This entry determines, by PBE calculations in Quantum ESPRESSO 7.5, the biaxial strain in the (11-20) plane at which ZrSi4GeN8 (R3m) attains a minimum direct gap of 1.19 eV within 0.01 eV. Only the settings -1, 0, +1 and +2 % are open to calculation.

Beginning with 0 %, I get 1.36 eV. That is too high, and one run does not show which way to go, so I make a second run at -1 %. It gives 1.38 eV. The last step went the wrong way, so I turn to +1 %, on the other side. It gives 1.30 eV. I keep going the same way, to +2 %, since the last step did not go far enough. It yields 1.20 eV. This is within the tolerance, so I stop here.